## Which thickness of a film with (111) faces gives Cu3Au (Cu3Au type) the right mean nearest-neighbour distance

We want to find the thickness of a film with (111) faces at which Cu3Au (Cu3Au type) has a mean nearest-neighbour distance of 2.5830 Å, give or take 0.0001 Å. To get there, we run r2SCAN in the unnamed plane-wave code. We can only run it at 6.4, 8.6, 10.7 and 12.9 Å, so those are the settings to pick from.

We start at 8.6 Å and get 2.5833 Å. We're over the target. To see which way things go, we try 10.7 Å, and that gives 2.5938 Å. The last change went the wrong way. On the other side, at 6.4 Å, we get 2.5830 Å. That's within the tolerance of the target, so we can stop here.